Using VASP with PBEsol, we looked for the pressure at which Pd3Pt5Si8 (Pm) attains a volume per atom of 14.44 Å³, accepting results within 0.02 Å³. Runs are available at 0, 1.5, 3 and 4.5 GPa and at no other settings.

The first run, at 0 GPa, gives 14.77 Å³. The value so far is too high. Since pressure lowers the volume per atom, the next run moved to 1.5 GPa, which gave 14.65 Å³. The linear estimate based on the last two runs is about 4.1 GPa. Running at 4.5 GPa, the nearest setting on offer, gives 14.44 Å³. This is within the tolerance of the target value, so the search ends here after three runs.